At what shear strain between [001] and [100] does the mean nearest-neighbour distance of NiPtW (Imm2) reach 2.623 Å, within 0.001 Å? We answer this with PBEsol calculations in VASP 6.6.1. The calculations can be done at 0, +1.2, +2.4 and +3.6 %. No other settings are available.

The first run, at 0 %, gives 2.625 Å. Since the first setting was at the end of the list and gave a value that is too high, the remaining settings all lie on one side. We take +1.2 %. The result is 2.622 Å. That is within the tolerance, so the search stops here.